### Finding the strain along [100] under uniaxial stress that gives FeRuSb2O6 (Cm) the wanted volume per atom

For FeRuSb2O6 (Cm), we look for the strain along [100] under uniaxial stress at which the volume per atom comes to 13.11 Å³, allowing 0.01 Å³ either way. We use r2SCAN in VASP 6.6.1 for each calculation. For this question, the runs are limited to -4.5, -3, -1.5 and 0 %. Other settings cannot be computed here.

We start at 0 % and get 13.36 Å³. So far the value is too high. Here some physics helps: stretching a crystal usually gives it more volume. Following that, we try −1.5 % and get 13.28 Å³. The linear estimate from the last two runs is about −4.7 %. The closest setting we can use is −4.5 %, which gives 13.11 Å³. We have hit the target of 13.11 Å³ closely enough, so no more runs are needed. In total the search took three runs.